### Search over biaxial strain in the (111) plane for a target density in ZnO (rock salt)

For ZnO (rock salt), the biaxial strain in the (111) plane is adjusted until the density comes to 6.78 g/cm³, within 0.02 g/cm³. The density is calculated with PBE in VASP 6.6.1. Runs are available only at -2, -1, 0, +1 and +2 %.

The first setting is 0 %. It gives 6.62 g/cm³. So far the result is too low. Because stretching a crystal usually lowers its density, the search moved to -2 %. That run gave 6.78 g/cm³. The search finished after two runs. The last result is within the tolerance.